Control of mean nearest-neighbour distance in LaIrSi3 (I4mm) by biaxial strain in the (001) plane

For LaIrSi3 (I4mm), the biaxial strain in the (001) plane is sought at which the mean nearest-neighbour distance equals 2.5059 Å to within 0.0010 Å. Each run uses PBEsol in the unnamed code. Calculations are available only at -3, -2, -1 and 0 %.

We start at 0 %, which gives 2.5241 Å. Given that stretching a crystal usually moves its atoms apart and that the present value is too high, the next run uses -1 %. Its result is 2.5158 Å. From a linear estimate through the last two points, the target lies at about -2.2 %. The run at the nearest available setting, -2 %, gives 2.5058 Å. The result lies within the tolerance, so the search stops here.